The aim is to find the biaxial strain in the (001) plane that brings the Debye temperature of SiO2 (rutile) to 1132 K within 3 K, using PBEsol calculations performed in Quantum ESPRESSO 7.5. The available runs are restricted to the settings 0, +0.8, +1.6 and +2.4 %.

The search starts at +0.8 %, where the result is 1148 K. As the value is too high and its dependence on the setting is not yet known, the next run is placed at 0 %. It gives 1166 K.

The last two results, joined by a straight line, reach the target at roughly +1.51 %. At +1.6 %, the nearest available setting, the result is 1130 K. This lies within the tolerance, and the search is complete after three runs.